We look for the strain along [010] under uniaxial stress that brings the minimum direct gap of HfSiGe2N4O2 (P1) to 4.196 eV, allowing a deviation of 0.010 eV. Each run uses HSE06@PBE in GPAW. All crystal structures had first been relaxed with PBE, and the calculations start from these. We are restricted to runs at -1, 0, +1 and +2 %.

The first run, at 0 %, gives 4.264 eV. The value is above the target. With only one run, the direction is not yet known, so we try +2 % as well and obtain 4.118 eV.

The linear estimate from the last two runs is about +0.9 %. The closest setting we can use is +1 %, and there the result is 4.193 eV. The search is therefore complete after three runs, with the result within the tolerance.